Strain along [001] under uniaxial stress as a means of setting the volume per atom of Cd4SiSnO8 (I-4)

The aim is to find the strain along [001] under uniaxial stress at which Cd4SiSnO8 (I-4) has a volume per atom of 14.522 Å³, to within 0.005 Å³. Calculations were carried out with PBEsol in Quantum ESPRESSO. The available settings are limited to -1.5, -0.75, 0, +0.75 and +1.5 %.

A first calculation at 0 % gives a value of 14.482 Å³.
The result up to this point is too low. Given that stretching a crystal usually gives it more volume, the setting +0.75 % is taken next, and it gives 14.504 Å³.
A linear estimate from the last two results places the target near +1.36 %, so the next run is made at +1.5 %, yielding 14.524 Å³.
This value meets the target within the tolerance, and the search is therefore complete.